## Screening crystals of space group I4/m for a given mean nearest-neighbour distance

Among 11 crystals of space group I4/m, the search looks for a mean nearest-neighbour distance of 2.071 Å, allowing 0.030 Å. Each candidate is calculated separately with PBEsol in Quantum ESPRESSO. Candidates, with their mean atomic mass as already known:

```
candidate   mean atomic mass (u)
Nb5S4                         66
La6GaIn8Ge                   118
Sr2CdMoS6                     58
Sr2SnPbO6                     60
Nb5Te4                       108
ScAg4                         95
Nb5Se4                        87
Hf5CN4                        96
Ca2TaGaO6                     43
Ca2TiTaO6                     40
Sr2ZrPbO6                     57
```

Earlier results for crystals of space group I4/m show that those with a higher mean atomic mass mostly have a larger mean nearest-neighbour distance. This guides the choice of candidates. The calculation for Hf5CN4 comes first and yields 2.249 Å. Too high. A crystal with a lower mean atomic mass is chosen, Nb5Se4 (87 u), and gives 2.613 Å. With Nb5Se4, the value moved away from the target instead of toward it. The mean atomic mass is only a rough guide. The search proceeds. Since the value is above the target, the search moves to a lower mean atomic mass. Ca2TaGaO6, at 43 u, yields 2.057 Å. This matches 2.071 Å within the tolerance. The search ends here.